We search 8 crystals of space group Pmma for a maximum zone-centre phonon frequency without LO shift of 267 cm⁻¹, within 2 cm⁻¹, calculating one candidate at a time with r2SCAN in VASP.

Each candidate's mean atomic mass is already available, as listed here.

\begin{tabular}{lr}
\hline
candidate & mean atomic mass (u) \\
\hline
TaPt & 188 \\
SiSn & 73 \\
TiIr & 120 \\
CoMo & 77 \\
VPt & 123 \\
IrMo & 144 \\
PtMo & 146 \\
NbPt & 144 \\
\hline
\end{tabular}

Earlier results for crystals of space group Pmma show that those with a higher mean atomic mass mostly have a lower maximum zone-centre phonon frequency without LO shift. This guides the choice among the candidates.

The first candidate is SiSn, with a maximum zone-centre phonon frequency without LO shift of 405 cm⁻¹. Too high. The next candidate should have a higher mean atomic mass, so we take IrMo (144 u). Its result is 222 cm⁻¹. A straight line through the last two results puts the target at a mean atomic mass of about 127 u. Of the remaining candidates, VPt comes nearest, with 123 u, and it gives 258 cm⁻¹. Based on a straight line through the last two values, the target lies at a mean atomic mass of approximately 118 u. The closest candidate not yet calculated is TiIr, at 120 u, and its result is 268 cm⁻¹. This crystal is therefore the one sought, and the search ends after four runs.